Calculations with LDA in VASP are used to identify which of 11 films with (010) faces has an ionisation energy of 5.598 eV, within 0.100 eV. The candidates are treated one at a time. The band gap of each candidate is known from earlier calculations and is listed below.

```
candidate        crystal structure             film  band gap (eV)
Ga2S3(010)                      Cc           12.6 Å           1.88
HfSiO4(010)                   Cmmm           12.9 Å           1.49
Al3GaSbAs3(010)                 Cm            8.1 Å           0.87
ZnCdSb3I(010)                   Cc            5.0 Å           0.81
Sc2TiSiO7(010)                  Cm            4.3 Å           3.23
Li3Zn2SbO6(010)               C2/m            9.0 Å           2.55
SiSn(010)                     Imm2  8.4 Å, H-capped           0.21
Al3Sb2As(010)                 Imm2           19.0 Å           0.53
Ga3AlAs4(010)                   Cm            6.0 Å           0.78
AlIn2Sb2As(010)               Imm2           19.8 Å           0.35
ZrSi3O8(010)                  Cmmm            9.4 Å           2.20
```

The choice is guided by earlier results for films with (010) faces, in which those with a larger band gap mostly also have a higher ionisation energy.

Starting with HfSiO4(010), the calculation gives an ionisation energy of 7.546 eV. As the value exceeds the target, the next candidate is chosen with a smaller band gap. This is AlIn2Sb2As(010) (0.35 eV), which yields 4.771 eV. A straight line through the last two results puts the target at a band gap of about 0.69 eV. Of those left, Ga3AlAs4(010) comes nearest (0.78 eV), and it gives 5.551 eV. The result matches the target of 5.598 eV, so this is the crystal that was looked for.